**Adjusting strain along [100] under uniaxial stress to reach a chosen maximum atomic spin moment in FeNi (P4/mmm)**

The task was to determine at which strain along [100] under uniaxial stress FeNi (P4/mmm) has a maximum atomic spin moment of 2.491 μB to within 0.007 μB. I answered it with PBEsol runs in the unnamed plane-wave code. I can only run calculations at the following settings: -3, -1.5, 0, +1.5 and +3 %.

Starting point: 0 %, result 2.598 μB. With the value too high and only one run done, I chose +1.5 % as a probe. It gave 2.624 μB.

That moved away from the target. I turned to the other side and tried -3 %, which gave 2.495 μB. The result lies within the tolerance of the target, so no further runs are needed.